The question was which of 14 crystals of space group I4_1/amd had a formation energy of -0.5487 eV/atom, within 0.1000 eV/atom. We calculated the formation energy one candidate at a time, with PBEsol in VASP 6.6.1. The table below gave the volume per atom for every candidate, taken from earlier calculations.

| candidate | volume per atom (Å³) |
|---|---|
| LiInSe2 | 21.49 |
| NbBiO4 | 15.54 |
| TaBO4 | 8.86 |
| LiInS2 | 18.54 |
| ZrTiO4 | 12.20 |
| LiInO2 | 10.91 |
| NaCr2O4 | 10.73 |
| CdNi2O4 | 10.77 |
| CaSi2 | 20.03 |
| ZrSiO4 | 10.92 |
| AgAu2Sn2 | 21.74 |
| GdNbO4 | 14.80 |
| InPO4 | 11.07 |
| MgCrO4 | 11.19 |

Earlier results for crystals of space group I4_1/amd showed that those with a larger volume per atom mostly had a higher formation energy. We used that to guide the choice.

We started with NbBiO4, which gave -2.1116 eV/atom.

Since the result was below the target, we moved to a larger volume per atom and took AgAu2Sn2 (21.74 Å³), which gave -0.0295 eV/atom.

A straight line through the last two results put the target at a volume per atom of about 20.19 Å³. Of the crystals left, CaSi2 came nearest, with 20.03 Å³, and it gave -0.4224 eV/atom.

The linear estimate from the last two results gave a volume per atom of about 19.48 Å³ for the target. Nearest among the rest was LiInS2, at 18.54 Å³, with a result of -0.8943 eV/atom.

So this is where the search ended. From the results so far and the rule we followed, the crystal we wanted should have had a volume per atom between 18.54 Å³ and 20.03 Å³, but none of the untried candidates fell in that range. The closest we got was CaSi2, at -0.4224 eV/atom, and that was after four runs.